# The effective electron mass of crystals that contain chlorine and the search for a given value

I searched 12 crystals that contain chlorine for an effective electron mass of 0.43 mₑ, allowing 0.02 mₑ. The calculations were made with PBEsol in GPAW 26.7.0, one candidate after another. From earlier calculations, the band gap of every candidate is already known. The values are as follows.

<table>
<tr><th>candidate</th><th>structure</th><th>band gap (eV)</th></tr>
<tr><td>Rb2CuAsCl6</td><td>P-3m1</td><td>1.4</td></tr>
<tr><td>LiBiPCl</td><td>Pmn2_1</td><td>0.5</td></tr>
<tr><td>CuAgBrCl</td><td>P3m1</td><td>0.3</td></tr>
<tr><td>Cu2ICl</td><td>P3m1</td><td>0.4</td></tr>
<tr><td>Rb2KAsCl5F</td><td>I4mm</td><td>3.4</td></tr>
<tr><td>Na2Ag3Cl5</td><td>C2/m</td><td>1.6</td></tr>
<tr><td>Cs2Au2I5Cl</td><td>I4mm</td><td>0.4</td></tr>
<tr><td>CsPbCl3</td><td>cubic perovskite</td><td>1.7</td></tr>
<tr><td>CsRbPtCl6</td><td>F-43m</td><td>1.9</td></tr>
<tr><td>Cs2Mg2I3Cl3</td><td>Pm</td><td>3.7</td></tr>
<tr><td>LiCl</td><td>rock salt</td><td>6.3</td></tr>
<tr><td>CsRbPbCl6</td><td>F-43m</td><td>1.3</td></tr>
</table>

The search was guided by a trend seen in earlier results for crystals that contain chlorine, namely that a larger band gap mostly comes with a larger effective electron mass.

For Rb2CuAsCl6, the first candidate, the result was 0.57 mₑ. The result being too high, the next candidate was Cu2ICl, which has a smaller band gap (0.4 eV). It gave 0.18 mₑ. On a straight line through the two latest results, the target corresponds to a band gap of about 1.0 eV. Among the remaining crystals, CsRbPbCl6 is closest at 1.3 eV. It gave 0.42 mₑ. The search can stop here, as this crystal matches the target value, 0.43 mₑ.